Screening crystals of space group P4mm that contain sulfur for a chosen density

Runs with rev-vdW-DF2 in Quantum ESPRESSO 7.5 are used to find a crystal with a density of 6.4 g/cm³, within 0.1 g/cm³. There are 12 crystals of space group P4mm that contain sulfur to choose from, and they are calculated one at a time.

For every candidate, the mean atomic mass is already known. It is given in the table below.

| candidate | mean atomic mass (u) |
|---|---|
| Cd4TeSeS2 | 90.04 |
| GeSnS2 | 63.86 |
| ZnGeS2 | 50.53 |
| MgSnS2 | 51.78 |
| CdSnS2 | 73.81 |
| ZnPbS2 | 84.17 |
| HgSnS2 | 95.86 |
| CuSnS2 | 61.59 |
| ZnSnS2 | 62.05 |
| Ni2SeS | 57.10 |
| MgCuS2 | 37.99 |
| PbSnS2 | 97.51 |

Among crystals of space group P4mm that contain sulfur, a higher mean atomic mass mostly goes with a higher density. The search uses this to pick candidates.

The search starts with ZnPbS2. The result is 6.2 g/cm³.

This is below the target. The next crystal is Cd4TeSeS2, whose mean atomic mass of 90.04 u is higher. It gives 6.2 g/cm³.

The target is higher than this. A higher mean atomic mass is needed. HgSnS2, with 95.86 u, yields 6.4 g/cm³.

The result matches the target of 6.4 g/cm³ within the tolerance. The search ends with this crystal.